Finding the strain along [001] under uniaxial stress that gives RbNaHI (P4mm) a chosen band gap

Calculations with PBE+D3 in SIESTA 5.4.2 determine the strain along [001] under uniaxial stress that brings the band gap of RbNaHI (P4mm) to 3.56 eV within 0.01 eV. Calculations can be run at -1, 0, +1 and +2 % and at no other settings.

The first run, at 0 %, gives 3.50 eV. Too low, direction unknown from one run. Second run at -1 % gives 3.47 eV.

By a straight line through the last two runs, the target lies at about +2.0 %. Run at +2 %, the nearest available: 3.56 eV. This meets the target: 3.56 eV at +2 %, reached in three runs.